For LaMnSbO (P4/nmm), the pressure is varied until the maximum atomic spin moment comes within 0.01 μB of 4.20 μB, with each setting calculated in CP2K at the PBE level. Prior to these calculations, all structures were relaxed with r2SCAN. Runs are restricted to the settings 0, 2, 4 and 6 GPa.

A first calculation at 0 GPa yields 4.25 μB.

The first run was made at the extreme setting of the range, and the value obtained there was too high. Only settings on one side remain, so 2 GPa is run next. It gives 4.20 μB.

The target is thereby met within the tolerance, so no further runs are made.